Matching a required volume per atom among crystals of three elements

Which of 12 crystals of three elements reaches a volume per atom of 26.970 Å³, within 0.600 Å³? Candidates are calculated one after another with r2SCAN+D3(BJ) in VASP.

The table gives the known mean atomic mass of every candidate.

```
candidate         mean atomic mass (u)
In2SeS (P6_3mc)                     85
GaAuO2 (P4/mmm)                     75
NbTeS (R3m)                         84
ZrMo3S8 (Imm2)                      53
SnPbAs2 (R3m)                      119
AlB3Sb4 (C2/m)                      68
HfPtTe4 (P2/m)                     147
InBSb2 (P-4m2)                      92
Bi3SbTe6 (Pm)                      151
TaPtS4 (P2/m)                       84
Cd2TeS (P-4m2)                      96
ZrTi3Se8 (P-3m1)                    72
```

Among crystals of three elements, a higher mean atomic mass has mostly gone with a larger volume per atom in earlier results. The search uses this to choose candidates.

The search starts with ZrTi3Se8: volume per atom is 22.717 Å³. To raise the value, InBSb2 (mean atomic mass 92 u, so higher) is tried: 25.587 Å³. A straight line through the last two results puts the target at a mean atomic mass of about 102 u. Closest among those left is Cd2TeS (96 u), which gives 29.628 Å³. The search rule, applied to the data collected, narrows the required mean atomic mass to between 92 u and 96 u. None of the candidates still untested lies inside these limits. InBSb2 came closest, with 25.587 Å³. The search is therefore stopped without a crystal that meets the target of 26.970 Å³.